We look for the pressure at which In2Pt (antifluorite) has a mean nearest-neighbour distance of 2.8077 Å. A deviation of up to 0.0020 Å is accepted. Each run is a SevenNet-0 calculation with SevenNet. The list of possible settings is fixed: 0, 1, 2, 3 and 4 GPa. Runs at other settings are not possible.

At 1 GPa, the first calculation gives 2.7986 Å.

So far the result is too low. From physics, pressure usually brings the atoms closer together. The next setting is chosen on the side this points to. 0 GPa gives 2.8089 Å.

That is close enough to 2.8077 Å. We stop after two runs.